Searching crystals that contain magnesium for a target band gap

One at a time, 15 crystals that contain magnesium are calculated with PBEsol+D3(BJ) in GPAW until one reaches a band gap of 8.35 eV, within 0.10 eV. The crystal structures were relaxed beforehand with PBEsol.

Each candidate's mean atomic mass is known in advance and listed below.

```
candidate    structure  mean atomic mass (u)
MgZnSeS           P3m1                 50.18
MgZnO2              Cm                 30.42
MgCd5O6           P31m                 56.86
MgZnCdO3          P3m1                 41.68
CaMg2As2         P-3m1                 47.71
Mg6TeSeS4         P3m1                 40.05
MgCdSn2O4         P3m1                 54.77
Mg4TeSe3            Cm                 57.72
Mg2SiGeN4           Pc                 25.67
Mg4Se3S          Pm-3m                 45.77
Mg3Bi       Cu3Au type                 70.47
Li6MgF8          Fm-3m                 14.53
Mg2SiSnP4          I-4                 39.91
MgZnS2             R3m                 38.45
MgZnSi2As4         I-4                 55.69
```

In earlier results for crystals that contain magnesium, those with a higher mean atomic mass mostly have a smaller band gap. The choice of candidate follows this trend.

The first candidate is MgCdSn2O4, with a band gap of 0.00 eV. A lower mean atomic mass should raise the result, so Li6MgF8 (14.53 u) follows and gives 8.40 eV. The search ends here. This crystal meets the target of 8.35 eV.